Calculations with rev-vdW-DF2 in CP2K 2026.2 were used to find the share of Pb replaced by Sn at which the mean nearest-neighbour distance of LaPb3 (Cu3Au type) is 3.541 Å, within 0.005 Å. Only 0, 33.3, 66.7 and 100 % can be run, and nothing in between.

At 66.7 % the result is 3.475 Å.

Below the target, and one run cannot tell which way to move. At 100 %: 3.448 Å.

Since the last step went away from the target, a run at 33.3 % on the other side gives 3.502 Å.

Continuing in the same direction to 0 % gives 3.539 Å.

The target was 3.541 Å, and this result is within the tolerance, which ends the search.